Using GPAW 26.7.0 with PBEsol, I determine at which pressure the band gap of KYSn2O6 (Amm2) is 1.960 eV, to within 0.030 eV. The protocol allows runs at 0, 2.5, 5 and 7.5 GPa and at no other settings.

I start at 0 GPa. The result is 1.526 eV.
5 GPa is my second choice: the first run sat at one end of the available settings and returned a value that was too low, so the remaining options all lie on one side. The run with 5 GPa gives 1.893 eV.
Moving in the same direction, I run next at 7.5 GPa and obtain 2.059 eV.
Between 5 GPa and 7.5 GPa there is no further setting to try, and the target of 1.960 eV falls between their results. Neither is within the tolerance. Closest: 5 GPa, giving 1.893 eV. Linear estimate for the target: about 6.0 GPa.